Problem: determine the biaxial strain in the (001) plane that gives Ba3In2O6 (I4/mmm) an onset of strong absorption of 3.562 eV ± 0.020 eV. Method: PBEsol, as run in VASP. The setting can take only the values -2.4, -1.6, -0.8 and 0 %, and each run uses one of these.

At 0 %, the starting point, the result is 3.490 eV. An extreme setting was used first, and the value it produced is below the target. Because no setting lies further out, the search proceeds inward to −1.6 %, which gives 3.652 eV. A linear estimate gives about −0.71 %. The next run uses the nearest available setting, −0.8 %, and yields 3.564 eV. This is within the tolerance, so the search ends.